Among 10 crystals that contain aluminium, one with an effective electron mass of 0.188 mₑ (tolerance 0.020 mₑ) is wanted. Candidates are calculated singly with r2SCAN in VASP. Known values of band gap from earlier calculations are collected here for all candidates.

```
candidate    structure  band gap (eV)
Al2GaIn3Sb6       P31m          0.477
AlB2As2P          P3m1          1.021
Mg3Al2N4          C2/c          3.486
Al3GaIn2N6        P31m          1.969
BaAlBO3F2        P-62c          7.235
LuAlO3             R32          4.812
Al2GaInS6           R3          2.190
AlGa4Sb2As3         Cm          0.683
Al5GaIn2As8       Imm2          1.141
Al2Ga3N5         I-4m2          3.063
```

Earlier results for crystals that contain aluminium show that those with a larger band gap mostly have a larger effective electron mass. This guides the choice of the next candidate.

We start with BaAlBO3F2. Its effective electron mass comes out as 0.456 mₑ. Too high. The next candidate, Al2Ga3N5, has a smaller band gap of 3.063 eV and gives 0.240 mₑ. From a linear estimate, the target lies at a band gap of about 2.059 eV. Among the candidates left, Al3GaIn2N6 is closest with 1.969 eV, giving 0.205 mₑ. This is the crystal the search was looking for.